Goal: find the pressure that brings the lattice parameter c of MoSi2 (I4/mmm) to 7.7891 Å, give or take 0.0050 Å. Method: PBEsol, code: the unnamed code. Calculations can be done at 0, 3, 6 and 12 GPa, and at no other setting.

We start at 0 GPa and get 7.8207 Å. The value so far is too high. Since pressure usually shortens the lattice parameters, the next setting to try is 3 GPa, which gives 7.7908 Å. That is close enough to 7.7891 Å to count, so the search ends after two runs.